Calculations with LDA in CP2K are used to find the pressure at which SnSbCl (P3m1) has a Fermi velocity of 4.4 ×10⁵ m/s, within 0.1 ×10⁵ m/s. The workflow accepts 0, 2, 4 and 6 GPa as settings and no others.

The initial run is made at 0 GPa and gives 3.7 ×10⁵ m/s. Only settings on one side of the first run remain, since that run sat at the end of the range and fell below the target. Running 2 GPa gives 4.0 ×10⁵ m/s.

From the last two runs, a linear estimate places the target at about 4.7 GPa. At 4 GPa, the nearest setting available, the result is 4.2 ×10⁵ m/s. A straight line through the last two runs reaches the target at about 6.0 GPa. The nearest available setting is 6 GPa, which gives 4.4 ×10⁵ m/s. With this result inside the tolerance, the workflow finishes after four runs.